Question: what pressure gives LiF (rock salt) a volume per atom of 8.0 Å³, within 0.1 Å³? Runs at several settings with PET-OMat-S in UPET answer it. Possible runs are restricted to the settings 0, 2.5, 5, 7.5 and 10 GPa.

Starting at 0 GPa, the value comes out as 8.4 Å³.

So far the result is too high. From physics we know that pressure lowers the volume per atom. Following that, the next run is at 2.5 GPa, which gives 8.0 Å³.

This is within the tolerance, so the search stops here.